## Search over strain along [0001] under uniaxial stress for a target maximum zone-centre phonon frequency without LO shift in YSc2N3 (P-3m1)

We asked at which strain along [0001] under uniaxial stress the maximum zone-centre phonon frequency without LO shift of YSc2N3 (P-3m1) reaches 616.2 cm⁻¹, to within 0.6 cm⁻¹, and answered this with PET-OMat-S+D3(BJ) calculations in UPET 0.3.1. The setting can take only the values -2, -1, 0, +1 and +2 %, and no other values were available for the calculations.

A first run at -1 % gives 625.6 cm⁻¹. The result is too high, but with only one point the direction of change is unknown. A second run at -2 % gives 627.6 cm⁻¹. Since the last step went the wrong way, the next setting is 0 %, on the opposite side, giving 623.1 cm⁻¹. A straight line through the last two runs reaches the target at about +3.1 %. The nearest available setting is +2 %, which gives 616.2 cm⁻¹. The result falls within the tolerance, which completes the search after four runs.

For reference, every run discussed so far is collected in the following table in the order it was made.

```
strain (%),"max. phonon at Γ, no LO shift (cm⁻¹)"
-1,625.6
-2,627.6
0,623.1
2,616.2
```